Choosing the biaxial strain in the (0001) plane that gives GaIn3N4 (P3m1) its target in-plane stress

Problem: at which biaxial strain in the (0001) plane does the in-plane stress of GaIn3N4 (P3m1) reach −1.726 GPa, to within 0.300 GPa? This is answered by calculations with CHGNet 0.3.0 in the chgnet package. Calculations can only be run at the following settings: -2, -1, +1 and +2 %.

At −2 % the result is −3.292 GPa.

The current result is too low. Given that more stretching needs more tensile stress, −1 % is the sensible next choice, and it yields −1.707 GPa.

This falls within the tolerance, which ends the search.

Interpolation between the runs puts the exact value of −1.726 GPa at about −1.01 %.